Target volume per atom of Mg3Al4 (C2/m): scan over biaxial strain in the (001) plane

The task was to find the biaxial strain in the (001) plane at which the volume per atom of Mg3Al4 (C2/m) reached 18.56 Å³, within 0.03 Å³. This was answered with calculations using LDA in VASP 6.6.1. Only the settings -1, 0, +1 and +2 % were accessible to the calculations.

At -1 %, the first calculation gave 17.94 Å³. Because stretching a crystal usually gives it more volume, a value that was too low pointed towards 0 %. The run at 0 % gave 18.19 Å³. Going further in the same direction, we ran the calculation at +1 % and obtained 18.39 Å³. The last two runs, joined by a straight line, pointed to about +1.8 %. The next run was therefore made at +2 %, the nearest available setting, and gave 18.56 Å³. The value fell within the tolerance around the target of 18.56 Å³, which ended the search.